The aim is to identify, among 13 crystals of space group R-3c, one with a mean nearest-neighbour distance of 2.0175 Å within 0.0500 Å. The candidates are calculated one after the other with PET-OMat-S in UPET 0.3.1.

For all candidates the mean atomic mass is known in advance. The values are given in the following table.

```
candidate  mean atomic mass (u)
TiBO3                        21
LaWAs3                      110
MnCO3                        23
RuH3                         26
YCoO3                        39
Ti2O3                        29
ZnCO3                        25
CrAl5                        31
Pd2PtBi3                    172
KLiBr3                       57
Fe3C                         45
In2O3                        56
In2S3                        65
```

The choice is guided by a trend seen in earlier results for crystals of space group R-3c: among them, a higher mean atomic mass mostly goes with a larger mean nearest-neighbour distance. The first candidate is TiBO3, for which a mean nearest-neighbour distance of 1.5275 Å is obtained. A crystal with a higher mean atomic mass is needed because the last value is too low. The choice falls on In2S3 (mean atomic mass 65 u), which gives 2.5944 Å. A straight line through the last two points meets the target at a mean atomic mass of about 41 u. The candidate nearest to this among those left is YCoO3 (39 u), which gives 1.9838 Å. The target of 2.0175 Å is met within the tolerance, and the search among the crystals ends here.